The task: find, among 9 crystals that contain barium, a crystal whose band gap is 3.6 eV within 0.2 eV. We run rev-vdW-DF2 in CP2K 2026.2, one candidate at a time. The atoms sit where a prior PBE relaxation put them. Here is the mean atomic mass of every candidate, which we know beforehand.

```
candidate           structure  mean atomic mass (u)
BaSrTi2O6                Amm2                    42
BaNa2MgPNO8                P3                    27
BaSrHf2O6              P4/mmm                    68
BaClF                  P4/nmm                    64
BaLiF3       cubic perovskite                    40
BaAgF3       cubic perovskite                    60
Ba2CdB6O12                R-3                    31
BaAgO2                   Cmcm                    69
BaSrHfTiO6               Pmmm                    55
```

For crystals that contain barium, earlier results point to a pattern: when the mean atomic mass is higher, the band gap is mostly smaller. We choose candidates with that in mind.

We start with BaClF: 5.3 eV. Too high, which points to a higher mean atomic mass. BaAgO2, at 69 u, gives 0.0 eV. A linear estimate through the last two points suggests a mean atomic mass near 66 u. BaSrHf2O6, with 68 u, is the nearest candidate left, and it gives 3.6 eV. So this crystal is the one we were looking for.